**Screening of crystals that contain zinc for a chosen band gap**

Goal: a band gap of 4.1 eV (tolerance 0.2 eV) among 12 crystals that contain zinc. Method: PBE in CP2K, one candidate per run.

The mean nearest-neighbour distance of each candidate is known from earlier calculations and is listed below.

| candidate | structure | mean nearest-neighbour distance (Å) |
|---|---|---|
| CaHf2ZnO4F4 | Cm | 2.110 |
| Zn3CdTe4 | P-43m | 2.715 |
| Cu2ZnSnSe4 | I-4 | 2.481 |
| MgZnAl4Te8 | F-43m | 2.774 |
| ZnAlGa | P4mm | 2.717 |
| K2MgZnF6 | Fm-3m | 2.215 |
| ZnCoO2 | P3m1 | 1.994 |
| HfZnO3 | R-3c | 1.977 |
| Hf2Zn | I4/mmm | 2.917 |
| ZnGa2S4 | P-42m | 2.330 |
| ZnPtSe2 | C2/m | 2.439 |
| ZrZn3 | Cu3Au type | 2.881 |

I guide the choice by a trend seen in earlier results for crystals that contain zinc: those with a larger mean nearest-neighbour distance mostly have a smaller band gap.

Starting candidate: MgZnAl4Te8, result 0.5 eV. To bring the value up, I picked CaHf2ZnO4F4, with a smaller mean nearest-neighbour distance (2.110 Å), and got 4.0 eV. That matches the target of 4.1 eV within the tolerance, so this is the crystal I was after.